Films with (010) faces that contain arsenic: selection by electron affinity

Target: electron affinity of 3.5 eV, tolerance 0.1 eV, among 10 films with (010) faces that contain arsenic. Electron affinity is computed per candidate, using r2SCAN in GPAW. The crystal structures used here had been relaxed with PBE.

Band gap of the candidates, from earlier calculations:

| candidate | crystal structure | film | band gap (eV) |
|---|---|---|---|
| Al2Ga2InAs5(010) | Cm | 6.2 Å | 0.7 |
| In4SbAsP2(010) | Cm | 6.6 Å | 0.8 |
| Ga3As2P(010) | Imm2 | 6.0 Å | 0.7 |
| AlIn4As5(010) | Cm | 4.3 Å | 1.9 |
| AlGa5As6(010) | Cm | 12.2 Å | 1.3 |
| AlGaInAs3(010) | – | 10 Å, As at the surface | 1.1 |
| Ga5SbAs4(010) | Cm | 8.3 Å | 1.4 |
| AlGaSbAs(010) | Cm | 4.2 Å | 1.9 |
| Al2GaAsP2(010) | Imm2 | 17.8 Å | 1.3 |
| Al3GaAs3P(010) | Cm | 10.0 Å | 1.2 |

Guide for the selection: in earlier results for films with (010) faces that contain arsenic, band gaps and electron affinities mostly move in opposite directions. Al2GaAsP2(010) is run first and gives 4.2 eV. This is too high, so a crystal with a larger band gap comes next: AlIn4As5(010), whose band gap is 1.9 eV. It gives 3.5 eV. This crystal meets the target within tolerance. The search stops here.